# Matching a target minimum direct gap within a set of crystals that contain oxygen

We sought, among 10 crystals that contain oxygen, one with a minimum direct gap of 4.9 eV, within 0.2 eV. The minimum direct gap was calculated for one candidate at a time, using PBE0 in Quantum ESPRESSO. For the geometries, we relied on an earlier relaxation with PBEsol.

Already known for all candidates, the mean atomic mass is shown below.

```
candidate  structure  mean atomic mass (u)
Sr2HfTiO6     P4/mmm                    50
NaReO4      I4_1/amd                    46
SiO2          P6_322                    20
LaAlO3          P3m1                    43
B2O3          P3_121                    14
YAuO2       P6_3/mmc                    79
NaNO2           Imm2                    17
LuScO3        I4/mcm                    54
NaCu3O2         R-3m                    41
SiO2        P4_12_12                    20
```

Among crystals that contain oxygen, a higher mean atomic mass has mostly gone with a smaller minimum direct gap in earlier results. The search was guided by this relation.

For NaReO4, the first candidate, the calculated minimum direct gap is 6.2 eV.

With the value above the target, we turned to LuScO3, whose mean atomic mass is higher at 54 u, giving 3.7 eV.

Assuming a linear relation between the last two points, the target corresponds to a mean atomic mass of roughly 50 u. Among the candidates left, Sr2HfTiO6 is closest at 50 u, and it yields 4.9 eV.

Since its value matches the target of 4.9 eV within the tolerance, this crystal is the one that was looked for.